**Setting pressure to reach a chosen density in Zn6Te2Se3S (P3m1)**

The aim is to find the pressure at which Zn6Te2Se3S (P3m1) attains a density of 5.47 g/cm³ (tolerance 0.02 g/cm³). Calculations with PBE in VASP are used to answer this. Results can be obtained at 0, 1.5, 3 and 4.5 GPa. Intermediate or additional settings are not available.

A first calculation is made at 0 GPa, with the result 5.09 g/cm³. At this stage the result is too low. It is known that pressure raises the density. The search therefore moves to 3 GPa, where the value is 5.35 g/cm³.

The straight line through the previous two results meets the target at about 4.4 GPa. Taking the nearest available setting, 4.5 GPa, the value obtained is 5.47 g/cm³. The value is sufficiently close to the target of 5.47 g/cm³, and the search is complete after three runs.

The runs described above are collected in the table that follows, ordered as they were performed.

| pressure (GPa) | density (g/cm³) |
|---|---|
| 0 | 5.09 |
| 3 | 5.35 |
| 4.5 | 5.47 |